**A search among crystals of space group Amm2 for a wanted value of formation energy**

To find a formation energy of -3.10 eV/atom, within 0.10 eV/atom, among 14 crystals of space group Amm2, I ran LDA calculations in VASP 6.6.1 for one candidate after another.

Earlier calculations provide the mean nearest-neighbour distance for every candidate, as shown in the following table.

| candidate | mean nearest-neighbour distance (Å) |
|---|---|
| InSbTe3 | 2.837 |
| KTi2AlO6 | 1.848 |
| HfTiOs2As2 | 2.534 |
| GeSnO3 | 1.954 |
| Pd5PtGe3 | 2.495 |
| Sr2HfTiO6 | 2.059 |
| CaSnO3 | 2.057 |
| Hf2SnPbO6 | 2.057 |
| PdPt5Ge3 | 2.479 |
| LiYS2O8 | 1.590 |
| BaSrSi12 | 2.488 |
| BaCaHf2O6 | 2.126 |
| NaLaZr2O6 | 2.112 |
| Mg3Zn5O8 | 1.948 |

The choice of the next candidate is guided by earlier results for crystals of space group Amm2, in which a larger mean nearest-neighbour distance mostly coincided with a higher formation energy. The calculation for CaSnO3, the first candidate, gives -2.50 eV/atom. That is too high, so the next candidate should have a smaller mean nearest-neighbour distance: Mg3Zn5O8, at 1.948 Å. It gave -2.19 eV/atom. The rule of thumb failed for Mg3Zn5O8, whose result lies further from the target. Clearly the mean nearest-neighbour distance is not the only influence. Since the result is above the target, I chose a crystal with a smaller mean nearest-neighbour distance, namely KTi2AlO6 (1.848 Å), which gave -3.08 eV/atom. This crystal is therefore the one that was sought.